This part of the report searches 10 films with (0001) faces for one with an ionisation energy of 8.21 eV, within 0.20 eV, and the ionisation energy of each candidate is calculated in turn with PBEsol in GPAW 26.7.0.

The table below gives the band gap for each candidate, taken from earlier calculations.

| candidate | crystal structure | film | band gap (eV) |
|---|---|---|---|
| Bi(0001) | R-3m | 3.9 Å | 0.492 |
| AlCoO3(0001) | R-3 | 4.3 Å | 0.910 |
| Ga2O3(0001) | R-3c | 4.5 Å | 2.446 |
| Si3Br(0001) | – | 10 Å, H-capped, Br at the surface | 0.557 |
| Y3ScO6(0001) | – | 10 Å, Sc at the surface | 3.244 |
| SiSn(0001) | P6_3/mmc | 6.9 Å, H-capped | 0.701 |
| SiO2(0001) | P3_121 | 5.4 Å | 3.565 |
| Na3Sb(0001) | P6_3/mmc | 18.9 Å | 0.538 |
| GeO2(0001) | P3_121 | 13.3 Å | 3.283 |
| Na3Bi(0001) | P6_3/mmc | 9.6 Å | 0.158 |

Earlier results for films with (0001) faces show that those with a larger band gap mostly also have a higher ionisation energy, and this trend was used to guide the choice of candidates.

The first calculation was done for Na3Bi(0001), and the result is 2.86 eV. As this is too low, a crystal with a larger band gap was needed, so SiO2(0001) (band gap of 3.565 eV) came next and gave 8.28 eV. This value is sufficiently close to the target, so this crystal is the one the search was aiming for.